## Screening crystals of space group R-3m for a prescribed effective hole mass

The question to be answered is which of 10 crystals of space group R-3m has an effective hole mass of 1.796 mₑ, within 0.060 mₑ. The effective hole mass is calculated for one candidate at a time with PBE in GPAW. The crystal structures had been relaxed with PBEsol before these calculations were made. The table below lists the minimum direct gap of the candidates, taken from earlier calculations.

\begin{tabular}{lr}
\hline
candidate & minimum direct gap (eV) \\
\hline
ScInN2 & 2.593 \\
ZnSiN2 & 2.865 \\
LiAlO2 & 6.597 \\
MgPbSe2 & 0.893 \\
LiAgH2 & 0.300 \\
ZnGeN2 & 1.107 \\
B & 1.829 \\
Zn2Al3InO8 & 2.993 \\
LiAgCl2 & 3.042 \\
CaPbS2 & 1.734 \\
\hline
\end{tabular}

Among crystals of space group R-3m, a larger minimum direct gap has mostly been found to go with a larger effective hole mass. The choice of candidates is guided accordingly.

A first calculation is made for B, giving 0.282 mₑ.

As the result is too low, LiAlO2 is taken next, its minimum direct gap of 6.597 eV being larger. The calculation gives 1.758 mₑ.

The search is concluded here, as this crystal gives the required value.